# Determination of the pressure that gave K2ZrMoO6 (P4/mmm) the wanted lattice parameter a

For K2ZrMoO6 (P4/mmm), the pressure was sought at which the lattice parameter a equalled 3.9859 Å to within 0.0030 Å. All runs used r2SCAN in VASP. Only the settings 0, 2, 4, 6 and 8 GPa were available for runs.

Run one was done at 0 GPa and gave 4.0400 Å. Because pressure usually shortens the lattice parameters, and because the value so far was too high, the search continued with 2 GPa. This run gave 4.0254 Å.

A linear estimate from the last two results put the target at about 7.4 GPa. The run was made at 8 GPa, the closest setting, and gave 3.9854 Å. This satisfied the target value, 3.9859 Å, within the tolerance. The search was stopped after three runs.

A complete log of the runs, in order of execution, follows.

```
pressure (GPa)   a (Å)
0               4.0400
2               4.0254
8               3.9854
```